Goal: find the biaxial strain in the (001) plane that gives BaCaTi2O6 (Imm2) an in-plane stress of -3.776 GPa, to within 0.700 GPa. Method: PBEsol in VASP. The available settings are -2, -1, +1 and +2 %. No other values can be run.

The first run is at -2 %. It gives -7.532 GPa. The current result is too low. We know that more stretching needs more tensile stress. So we move to -1 %. The result there is -3.651 GPa. The tolerance is met, and no further run is needed.